## Which of the films that contain tin has the wanted surface energy

The search covers 10 films that contain tin and seeks a surface energy of 0.23 J/m², within 0.04 J/m². Each step is one MACE-MPA-0 calculation in MACE 0.3.16.

Known mean nearest-neighbour distances of the candidates, from earlier calculations:

```
candidate	crystal structure	film	mean nearest-neighbour distance (Å)
CuAu3Sn4(100)	C2/m	5.5 Å	2.72
SnBi(001)	Cmce	9.7 Å	3.13
Mg3SnPb2Se6(010)	C2/m	18.5 Å	2.78
CuAg2Sn(100)	Pmn2_1	4.6 Å	2.77
Sn3Te2S(10-10)	P-3m1	7.5 Å	2.88
HfSnO4(110)	I4_1md	4.8 Å	2.00
PtSn(11-20)	NiAs type	8.2 Å	2.72
SnO2(100)	rutile	12.1 Å	2.06
SnC(11-20)	P3m1	7.2 Å	1.91
Mn2FeSn(100)	Ama2	6.4 Å	2.61
```

Guide: among films that contain tin, earlier results link a larger mean nearest-neighbour distance with a lower surface energy in most cases.

The first candidate is CuAg2Sn(100). Its surface energy comes out as 0.58 J/m². The result is above the target. A larger mean nearest-neighbour distance is needed, so SnBi(001) (3.13 Å) comes next and gives 0.26 J/m². The search is over: this is the crystal sought. Total: two runs.